## Finding the right biaxial strain in the (001) plane for a chosen mean nearest-neighbour distance in GeSn2N4 (P2_1/m)

The task is to find the biaxial strain in the (001) plane at which GeSn2N4 (P2_1/m) has a mean nearest-neighbour distance of 1.951 Å, within 0.001 Å, using PBE calculations in VASP. The search is confined to 0, +1, +2 and +3 %, as these are the only settings at which runs can be made.

The search opens at 0 %, with a result of 1.939 Å. It is well established that stretching a crystal usually moves its atoms apart. Given that the current value is too low, +2 % is the natural next choice, and it yields 1.951 Å. That meets the target within the tolerance, so no further runs are needed.